### Setting the volume per atom of ScAlO3 (R3c) by biaxial strain in the (0001) plane

For ScAlO3 (R3c), the biaxial strain in the (0001) plane is varied until the volume per atom equals 10.276 Å³ within 0.020 Å³. Each run is a rigid-ion Morse calculation in LAMMPS 22 Jul 2025. Runs are available only at the following settings: 0, +1, +2 and +3 %.

A first calculation at 0 % returns 10.040 Å³. Status: too low. Because stretching a crystal usually gives it more volume, the search moves to +1 %, which yields 10.163 Å³.

By a linear estimate, the target lies at about +1.9 %. Running at the nearest available setting, +2 %, gives 10.290 Å³. This satisfies the tolerance, so no further runs are needed. Total: three runs.